## The pressure that gives W2MoO9 (Cmmm) a chosen lattice parameter a

At which pressure does the lattice parameter a of W2MoO9 (Cmmm) reach 7.420 Å? A deviation of 0.007 Å is allowed. The runs use PBE in VASP. The settings at which a calculation may be performed are restricted to 0, 2.5, 5, 7.5 and 10 GPa.

The first result is 7.460 Å. It comes from the run at 0 GPa. So far the result was too high. It is known that pressure usually shortens the lattice parameters. That pointed to 5 GPa as the next setting. The run gave 7.385 Å.

A linear estimate from the last two runs points to about 2.7 GPa. The run at 2.5 GPa is the nearest possible. Its value is 7.421 Å. The target is 7.420 Å, and this is within the tolerance. We stop here.